This problem asks for the biaxial strain in the (001) plane that brings the in-plane stress of BaSrHf2O6 (Fm-3m) to 9.632 GPa, within 1.000 GPa. Each run is a PBEsol calculation in Quantum ESPRESSO. The settings for which runs can be made are limited to -3, -1.5, +1.5 and +3 %. Values between or beyond these cannot be calculated.

The first run, at -3 %, gives -14.234 GPa. It is known that more stretching needs more tensile stress. As the value so far is too low, the next setting lies on the side this indicates, and the run at +1.5 % gives 5.495 GPa. A straight line through the last two runs reaches the target at about +2.4 %. The nearest available setting is +3 %, which gives 10.129 GPa. This is within the tolerance, and the search ends here.